Tuning the volume per atom of SiGe (zinc blende) by biaxial strain in the (001) plane

We searched for the biaxial strain in the (001) plane that brought the volume per atom of SiGe (zinc blende) to 21.07 Å³, to within 0.04 Å³, using PBEsol calculations in VASP. Only a fixed set of settings was available for the simulations: -1.5, -0.75, 0, +0.75 and +1.5 %.

The search began at 0 %, which gave 21.24 Å³. With the current value too high, the search drew on a basic fact: stretching a crystal usually gives it more volume. Following it, the next run was made at -0.75 % and gave 21.04 Å³. This result fell within the tolerance, so no further runs were needed. In all, the search took two runs.